Which of 9 crystals of space group Pm-3 that contain tin reaches a formation energy of -0.197 eV/atom? A deviation of up to 0.010 eV/atom is accepted. The candidates are calculated one after the other, using r2SCAN in VASP 6.6.1.

The volume per atom of each candidate is known from earlier calculations. The values are listed below.

| candidate | volume per atom (Å³) |
|---|---|
| Nb6GaSn | 17.901 |
| Nb6InSn | 18.653 |
| V6InSn | 15.104 |
| InW6Sn | 16.727 |
| Nb6SnPb | 18.888 |
| Ta6InSn | 18.639 |
| Ti6InSn | 17.959 |
| Hf6AlSn | 20.996 |
| Zr6AlSn | 21.844 |

Guide for the search: earlier results for crystals of space group Pm-3 that contain tin. In these, the formation energy is mostly lower where the volume per atom is larger.

The first candidate is Ta6InSn. Its formation energy comes out as 0.006 eV/atom. The last result is too high. A crystal with a larger volume per atom is next. This is Hf6AlSn, with a volume per atom of 20.996 Å³. It gives -0.195 eV/atom. The condition is fulfilled by this crystal. No further candidates are examined.